The task is to find the biaxial strain in the (0001) plane at which Y3C2Br (P-3m1) has a minimum direct gap of 0.368 eV, within 0.007 eV. The calculations use r2SCAN in Quantum ESPRESSO 7.5. The geometries come from an earlier relaxation with LDA. The available settings are limited to -1.5, -0.75, 0, +0.75 and +1.5 %.

The search starts at 0 %. The result is 0.404 eV. This is too high. One run does not show which way to go, so a second run follows at +1.5 %. It gives 0.472 eV. A straight line through the last two runs reaches the target near -0.79 %. The nearest available setting is -0.75 %, which gives 0.366 eV. This lies within the tolerance. The search ends after three runs.